We want the lattice parameter c of GaInCu2S4 (I-42m) to come to 10.5917 Å, give or take 0.0200 Å, and we look for the pressure that does this. Each run is an HSE06 calculation in VASP. We can only run the calculation at the following settings: 0, 1.5, 3, 4.5 and 6 GPa.

The starting run at 0 GPa comes out at 10.9270 Å. At this point the value is too high. Recall that pressure usually shortens the lattice parameters. Following this, we move to 3 GPa, which gives 10.7396 Å. Fitting a straight line through the last two results gives about 5.4 GPa. The next run is at 6 GPa, as close as we can get, and it gives 10.5976 Å. This meets the target: at 6 GPa the result is 10.5976 Å, within range of 10.5917 Å, after three runs.

The table below lists every run described above, in the order in which it was made.

| pressure (GPa) | c (Å) |
|---|---|
| 0 | 10.9270 |
| 3 | 10.7396 |
| 6 | 10.5976 |